This section finds the biaxial strain in the (0001) plane that gives YAlInN3 (P3m1) a mean nearest-neighbour distance of 2.223 Å, within 0.002 Å. All runs used PBEsol as implemented in Quantum ESPRESSO. Only -3, -2, -1 and 0 % are available as settings for the runs.

The first run, at 0 %, gives 2.234 Å. The current result is too high. Because stretching a crystal usually moves its atoms apart, the search moved to -2 %, which gave 2.210 Å. A straight line through the last two runs reaches the target at about -0.9 %. The nearest available setting is -1 %, which gives 2.222 Å. This meets the target within the tolerance. The search required three runs.